Selection among films with (110) faces by electron affinity

The question is which of 14 films with (110) faces has an electron affinity of 2.710 eV, within 0.100 eV. The electron affinity is calculated for one candidate at a time with r2SCAN in the unnamed code.

Values of the band gap are available for every candidate from prior calculations. They are given in the table.

```
candidate,crystal structure,film,band gap (eV)
HgTe(110),zinc blende,6.9 Å,0.994
YTaO4(110),C2/c,4.7 Å,5.008
Sc4InN5(110),I4/mmm,9.1 Å,1.249
SiGeO4(110),C222_1,5.0 Å,5.132
GaAlN2(110),–,"8 Å, Al at the surface",1.459
ZrGeTe4(110),Cmc2_1,11.6 Å,0.622
Sr2MgSb2(110),Cmc2_1,9.2 Å,1.070
TaAgS3(110),Cmcm,6.5 Å,0.587
Sr2ZnAsP(110),Cmc2_1,4.1 Å,1.366
Cd2SeS(110),–,"8 Å, S at the surface",0.748
In2SbAs(110),I-42d,13.4 Å,0.824
C(110),diamond,"18.9 Å, H-capped",2.368
Cs2PtH3F3(110),Fmm2,9.3 Å,2.985
ThCl4(110),I4_1/amd,11.9 Å,4.091
```

Earlier results for films with (110) faces show that those with a larger band gap mostly have a smaller electron affinity. This guides the choice of the next candidate.

1. Starting with TaAgS3(110), one obtains 5.029 eV.
2. The result exceeds the target. The next candidate is therefore Cs2PtH3F3(110), whose band gap is larger at 2.985 eV. Its result is 2.766 eV.

This crystal is therefore the one sought, and the search ends.